Here the candidates are 12 crystals that contain cadmium, and the target is a Young's modulus of 38.8 GPa within 1.0 GPa. We compute it with PBE+D3(BJ) in the unnamed plane-wave code for one crystal at a time. Earlier calculations give the volume per atom of each candidate, as listed in the table below.

| candidate | volume per atom (Å³) |
|---|---|
| Cd2AsCl (R3m) | 29.198 |
| ZnCd3Se4 (I-42m) | 23.440 |
| MgCdH4O4 (C2/m) | 8.996 |
| Cd3Br5Cl (Cm) | 28.520 |
| CdBiBrO2 (P2_1/m) | 20.220 |
| MgCdPI (P3m1) | 30.508 |
| CdPbI4 (P3m1) | 38.433 |
| CdBiClO2 (P2_1/m) | 19.061 |
| ZnCdCl4 (C2/m) | 23.234 |
| CdHgCl4 (C2/m) | 25.615 |
| ZnCdSe2 (P-4m2) | 23.044 |
| CdPbI4 (R-3m) | 38.425 |

Previous results for crystals that contain cadmium indicate that the Young's modulus is mostly lower when the volume per atom is larger. That helps us choose among the candidates.

We start with CdPbI4 (R-3m) and obtain 18.7 GPa. With the value too low, the next choice is Cd2AsCl, which has a smaller volume per atom of 29.198 Å³ and gives 18.9 GPa. As the value falls short of the target, the next candidate is chosen with a smaller volume per atom. This is CdBiBrO2 (20.220 Å³), which yields 45.7 GPa. From the last two results, a linear estimate gives a volume per atom of about 22.532 Å³. Among the crystals not yet calculated, ZnCdSe2 is closest with 23.044 Å³. Its result is 39.5 GPa. This crystal matches the target of 38.8 GPa, and the search ends after four runs.